The maximum zone-centre phonon frequency without LO shift of Al3SbAs2 (P3m1) depends on the biaxial strain in the (10-10) plane. The aim is a value of 351.8 cm⁻¹, within 0.6 cm⁻¹. The runs use PET-OMat-S in UPET 0.3.1. Calculations are available only at 0, +0.5, +1 and +1.5 %.

A first calculation at +1.5 % yields 343.1 cm⁻¹.

The first run used an extreme setting. Its value was too low. Only settings on one side remain. The next run uses +1 %. It gives 347.3 cm⁻¹.

A straight line through the last two runs reaches the target at about +0.46 %. The nearest available setting is +0.5 %. It gives 351.4 cm⁻¹.

With 351.4 cm⁻¹, the run at +0.5 % is within the tolerance. The search ends here.

Below, each run appears as one row. The rows follow the order in which the runs were made.

```
strain (%),"max. phonon at Γ, no LO shift (cm⁻¹)"
1.5,343.1
1,347.3
0.5,351.4
```